Calculations with PBEsol, performed in VASP, are used to determine the biaxial strain in the (001) plane at which the in-plane stress of TaCu3S4 (P-43m) equals -2.107 GPa to within 0.200 GPa. Calculations are available only at the following settings: -1.6, -0.8, +0.8 and +1.6 %.

At +0.8 %, the initial calculation yields 0.894 GPa.

So far the value is too high. It is known that more stretching needs more tensile stress. The search therefore moves to -1.6 %, and the result is -1.968 GPa. This agrees with the target of -2.107 GPa within the tolerance, and the search ends after two runs.